The task here is to find the biaxial strain in the (111) plane at which Rb2ScAgBr6 (Fm-3m) has a band gap of 2.74 eV, allowing 0.01 eV either way. The calculations use optB88-vdW in SIESTA. The crystal structures used here had already been relaxed with PBE. The settings at which I am able to carry out runs are 0, +1.5, +3 and +4.5 %.

A run at 0 % comes first, and it yields 2.82 eV.

At the extreme setting I started from, the result was too high. With just one direction left open, +3 % is next, and it gives 2.74 eV. That is close enough to the target of 2.74 eV, and I stop after two runs.